For Al4PN3 (Pm) I wanted the share of Al replaced by Ga at which the mean nearest-neighbour distance reaches 2.00 Å, within 0.01 Å. I searched for it with PBEsol calculations in VASP 6.6.1. Runs can be done at 0, 25, 50, 75 and 100 % and at no other setting.

I began with a run at 25 % and got 1.96 Å. The value is too low, and one run alone does not show the direction. A second run at 75 % gave 1.98 Å. The value moved the right way, not far enough. At 100 %, further on, I got 2.00 Å. Since this lies within the tolerance, no further runs were needed. The search took three runs in total.

All runs mentioned so far are listed below in the order in which they were run.

| share replaced (%) | mean nearest-neighbour distance (Å) |
|---|---|
| 25 | 1.96 |
| 75 | 1.98 |
| 100 | 2.00 |